Using LDA in CP2K, we determine at which biaxial strain in the (001) plane the volume per atom of Ni2SiGe (P2_1/m) comes to 12.181 Å³, within 0.020 Å³. The runs were limited to -2, -1, 0, +1 and +2 %, and any answer has to be chosen from among these settings.

The search starts at 0 %, and the value there is 12.061 Å³. Because stretching a crystal usually gives it more volume, a result that is too low tells us which side to search on. The next run uses +1 % and gives 12.180 Å³. This is within the tolerance, so the search ends here.